Which pressure gives Ta6CN5 (P2/m) a density of 15.568 g/cm³, allowing 0.010 g/cm³? The answer comes from calculations with PET-OMAD-S, run in UPET. Runs can only be done at 0, 1.5, 3 and 6 GPa. Nothing in between is available.

Starting at 3 GPa, the calculation returns 15.444 g/cm³. We know that pressure raises the density. With the value so far too low, the next setting to try is 6 GPa. It gives 15.573 g/cm³. This meets the tolerance, which ends the search after two runs.